The task: among 12 crystals that contain lead, find one whose density of states near the Fermi level is 1.381 states/eV per atom, within 0.060 states/eV per atom. We run r2SCAN+D3(BJ) in VASP for one crystal at a time. The crystal structures were relaxed beforehand with a different method, PBEsol.

The table below gives the known mean atomic mass of each candidate.

```
candidate,mean atomic mass (u)
SnPbNCl (R3m),93.84
NdAuPb (P-3m1),182.80
BaAg2Pb (R-3m),140.07
NdAuPb (P6_3mc),182.80
GePb2C (R3m),124.76
Ca2Si3Pb3 (P-4m2),98.25
Cu3Pb (P-6m2),99.46
SiGe2Pb (P3m1),95.14
NdAuPb (P6_3/mmc),182.80
Li2PbAsP (P4mm),65.40
Cu2PbAsP (P4mm),88.04
Ca2Sn3Pb3 (P-4m2),132.24
```

Earlier results for crystals that contain lead link the two properties: a higher mean atomic mass mostly comes with a higher density of states near the Fermi level. This holds for crystals that contain lead, and we use it to guide the choice. We start with Cu2PbAsP. The result is 0.333 states/eV per atom. We are below the target. So we look for a higher mean atomic mass. BaAg2Pb, at 140.07 u, gives 0.286 states/eV per atom. For BaAg2Pb, the value went the wrong way. The rule of thumb did not hold here. The mean atomic mass is only part of the story, so we continue. We are below the target. So we look for a higher mean atomic mass. NdAuPb (P-3m1), at 182.80 u, gives 1.341 states/eV per atom. It meets the target within the tolerance. We have found our crystal.